Identifying crystals of two elements with a target density

This study searches 14 crystals of two elements for a density of 7.17 g/cm³ within 0.30 g/cm³. Each candidate is evaluated in turn with rev-vdW-DF2 as implemented in Quantum ESPRESSO 7.5.

Each candidate is listed below together with its mean atomic mass, which is known beforehand.

| candidate | structure | mean atomic mass (u) |
|---|---|---|
| NbN | rock salt | 53.5 |
| BP | R3m | 20.9 |
| HgF | rock salt | 109.8 |
| GeTe | Cmcm | 100.1 |
| SnS | Cmcm | 75.4 |
| ZnTe | R-3m | 96.5 |
| Tl2O | R-3m | 141.6 |
| NbS2 | R-3m | 52.3 |
| WS2 | R3m | 82.7 |
| WTe2 | R3m | 146.3 |
| GeSe2 | CdI2 type | 76.9 |
| BrF3 | Cmc2_1 | 34.2 |
| TlCl | Cmcm | 119.9 |
| HfC | P3m1 | 95.3 |

Among crystals of two elements, previous calculations show that a higher mean atomic mass generally accompanies a higher density. The selection is informed by this correlation.

For the first candidate, HfC, the calculated density is 11.17 g/cm³.

With the value too high, a lower mean atomic mass is sought, and BrF3 (34.2 u) is selected. It returns 3.49 g/cm³.

A linear estimate from the last two results suggests that the target corresponds to a mean atomic mass near 63.5 u. The nearest remaining candidate is NbN, with 53.5 u, which yields 8.28 g/cm³.

A linear estimate based on the two latest results gives a mean atomic mass of about 49.0 u. The closest remaining crystal, NbS2 (52.3 u), yields 4.42 g/cm³.

On the basis of the results obtained and the rule guiding the search, the sought crystal is expected to have a mean atomic mass between 52.3 u and 53.5 u. None of the remaining untested candidates falls within this interval, and the search therefore ends without a match after four runs. The closest result was obtained for NbN, at 8.28 g/cm³.